Selecting from crystals that contain barium by net spin moment per atom

The goal is a net spin moment per atom of 0.10 μB, within 0.01 μB. We test 12 crystals that contain barium one by one, using PBE in GPAW.

The mean nearest-neighbour distance of the candidates, from earlier calculations, is listed below.

```
candidate	structure	mean nearest-neighbour distance (Å)
Ba2HfMnO6	P4/mmm	2.16
Ba2CuSe3	P-6	2.63
Ba2NiMoO6	Fm-3m	2.15
BaSrRu2O6	Imm2	2.13
Ba2NbFeO6	P4/mmm	2.16
BaFe2As2	I4/mmm	2.55
BaVSe3	P6_3/mmc	2.72
Ba2HfCrO6	P4/mmm	2.16
Ba2ZrVO6	P4/mmm	2.18
Ba3CaMn4O12	P-3m1	2.11
BaSrMnSnO6	P3m1	2.11
Ba2CaOsO6	Fm-3m	2.18
```

Earlier results for crystals that contain barium show that a larger mean nearest-neighbour distance mostly goes with a smaller net spin moment per atom. This guides the choice.

A first calculation, for BaFe2As2, gives 0.00 μB.

Since this is too low, a crystal with a smaller mean nearest-neighbour distance is taken next: Ba2ZrVO6, with a mean nearest-neighbour distance of 2.18 Å, which gives 0.10 μB.

This crystal matches the target of 0.10 μB. No further candidates are needed.